The biaxial strain in the (0001) plane at which Zn4CdTeS4 (R3m) has a strain normal to the plane of 0.96 % (tolerance 0.20 %) is determined from a series of Stillinger-Weber calculations with LAMMPS. Calculations are available only at -2, -1, +1 and +2 %.

At +2 %, the calculation yields −1.81 %. The result is too low. The next setting, −1 %, was taken on the side indicated by the fact that a crystal that is stretched in a plane usually gets thinner across it. It gave 0.95 %. This is within the tolerance of the target, and the search ends.